We search 8 cadmium-doped crystals for one with a substitution energy of 1.36 eV to within 0.05 eV. Candidates are calculated one after another using MACE-MPA-0 in MACE 0.3.16. For each candidate, the distance to the site's neighbours from earlier calculations is given in the table below.

```
candidate	crystal structure	defect	mean distance to neighbours (Å)
Ga2In2SbAs3	Pm	Cd-doped, cell of 32 atoms	2.71
In2Si2O7	Fd-3m	Cd-doped, cell of 44 atoms	2.13
ZrAl3	I4/mmm	Cd-doped, cell of 32 atoms	2.94
InBr	Cmcm	Cd-doped, cell of 24 atoms	3.26
SrLiSbS3	P2_1/c	Cd-doped, cell of 24 atoms	2.67
GaInCu2Se4	I-4	Cd-doped, cell of 32 atoms	2.68
Al4Bi2O9	Pbam	Cd-doped, cell of 30 atoms	2.25
GaInSbP	R3m	Cd-doped, cell of 28 atoms	2.75
```

In cadmium-doped crystals, as earlier results show, those with a larger distance to the site's neighbours mostly have a lower substitution energy. The search is directed accordingly.

We start with Cd-doped GaInCu2Se4, which gives 0.31 eV.

Since the result is too low, the next candidate should have a smaller distance to the site's neighbours. We choose Cd-doped In2Si2O7, with 2.13 Å, and obtain 1.39 eV.

With this result, the crystal sought has been found, after two runs in total.